**Finding a crystal with a chosen longitudinal speed of sound among crystals of four elements**

There are 11 crystals of four elements to choose from. The target is a longitudinal speed of sound of 5.54 km/s, with a tolerance of 0.10 km/s. The candidates are calculated one after another with GFN1-xTB in tblite.

For all candidates, the mean atomic mass is already available. The following table lists it.

\begin{tabular}{lr}
\hline
candidate & mean atomic mass (u) \\
\hline
Al2GaAs2P (Cm) & 50.8 \\
Al2Ga3As4P (R3m) & 59.4 \\
AlGa2As2P (P3m1) & 57.9 \\
Si3Ge2SnC2 (Cmm2) & 46.5 \\
ZrTi5C2N2 (C2) & 38.3 \\
ZrSi4GeN8 (Pm) & 27.7 \\
Al4Ga4As3P5 (Cm) & 47.9 \\
Ga3In3AsP5 (Cm) & 65.3 \\
Ga5SbAs3P (Cm) & 72.6 \\
Al3Ga2InP6 (P31m) & 43.4 \\
AlGa6As5P2 (Cm) & 63.0 \\
\hline
\end{tabular}

Earlier results for crystals of four elements show a trend. Those with a higher mean atomic mass mostly have a lower longitudinal speed of sound. We use this to guide the choice.

I started with Ga3In3AsP5. The calculation gives 4.92 km/s. The last result is below the target. So I looked for a lower mean atomic mass. Al2Ga3As4P has a mean atomic mass of 59.4 u and gives 4.83 km/s. Against the rule of thumb, Al2Ga3As4P moved the result away from the target. This shows that the mean atomic mass is not all that counts. The search is not finished yet. Since the value is too low, the search moves to a lower mean atomic mass. The next candidate is Al2GaAs2P, with 50.8 u. It gives 5.34 km/s. A straight line through the last two results puts the target at a mean atomic mass of about 47.4 u. Of the remaining candidates, Al4Ga4As3P5 comes nearest, with 47.9 u. It gives 5.56 km/s. This crystal meets the target. No further candidates need to be checked.